Question: at which pressure does the mean nearest-neighbour distance of Mg2Sn (antifluorite) reach 2.943 Å, within 0.002 Å? Calculations with PBEsol in CP2K 2026.2 answer it. The calculations can be done at 0, 0.5, 1 and 1.5 GPa and at no other setting.

The first run is at 0 GPa. It gives 2.966 Å. Because pressure usually brings the atoms closer together and the current value is too high, the next setting to try is 0.5 GPa. This yields 2.954 Å. By a linear estimate the target lies near 0.96 GPa. The nearest setting available is 1 GPa. Result: 2.942 Å. The target was 2.943 Å. This result is within the tolerance, so the search ends.